**Search among crystals of space group R-3m that contain oxygen for a target density**

I looked among 11 crystals of space group R-3m that contain oxygen for a density of 3.43 g/cm³, within 0.20 g/cm³. The density was calculated for one candidate after another, with rev-vdW-DF2 in CP2K 2026.2. The table below gives the known mean atomic mass of every candidate.

<table>
<tr><th>candidate</th><th>mean atomic mass (u)</th></tr>
<tr><td>LiAlO2</td><td>16.5</td></tr>
<tr><td>RbLuO2</td><td>73.1</td></tr>
<tr><td>LiTiO2</td><td>21.7</td></tr>
<tr><td>CoPdO2</td><td>49.3</td></tr>
<tr><td>LuAgO2</td><td>78.7</td></tr>
<tr><td>NaScO2</td><td>25.0</td></tr>
<tr><td>LiGaO2</td><td>27.2</td></tr>
<tr><td>CoPtO2</td><td>71.5</td></tr>
<tr><td>NbO2</td><td>41.6</td></tr>
<tr><td>LaCuO2</td><td>58.6</td></tr>
<tr><td>MgZnO2</td><td>30.4</td></tr>
</table>

I relied on a trend seen in earlier results for crystals of space group R-3m that contain oxygen: where the mean atomic mass is higher, the density is mostly higher as well.

For the first candidate, CoPtO2, the density is 11.40 g/cm³. The result lies above the target, so the next candidate was LiTiO2, with a lower mean atomic mass of 21.7 u. Its result is 3.98 g/cm³. A straight line through the last two results puts the target at a mean atomic mass of about 18.0 u. Of the remaining candidates, LiAlO2 comes closest (16.5 u), and it gives 3.34 g/cm³. I therefore take this crystal as the answer to the search, after three runs in total.